### Finding a target mean nearest-neighbour distance within crystals that contain germanium

We search 15 crystals that contain germanium for one with a mean nearest-neighbour distance of 2.5561 Å to within 0.0300 Å. Candidates are calculated one after another using GFN1-xTB in tblite 0.8.0. The following table gives the mean atomic mass, which is known for all candidates.

```
candidate   structure  mean atomic mass (u)
Si7Ge3             Cm                 41.45
Si2Ge3C5           Cm                 33.41
Si2GeSn            Cm                 61.88
Si5Ge8Sn3          Cm                 67.35
SiGe2Sn5          R3m                 95.86
Si4GeSnC4        P3m1                 35.17
TaSi3Ge3C        Pmm2                 61.89
Si2Ge5C3          R3m                 45.54
Ge5C            I-4m2                 62.53
Si8GeSnC10       C222                 26.81
Ge4Sn           I-4m2                 81.85
Si2Ge3SnC6         Cm                 38.74
Si2Ge3Sn5         R3m                 86.76
Si5Ge7Sn2        Imm2                 63.30
Si4GeSn           P-1                 50.61
```

Earlier results for crystals that contain germanium show a tendency for the mean nearest-neighbour distance to be larger when the mean atomic mass is higher. This is used to guide the selection.

The first candidate is Si4GeSnC4, with a mean nearest-neighbour distance of 1.9771 Å. The result lies below the target. Moving to a higher mean atomic mass, we calculate Ge4Sn (mean atomic mass 81.85 u) and find 2.5402 Å. This crystal is therefore the one that was sought, and the search ends after two runs.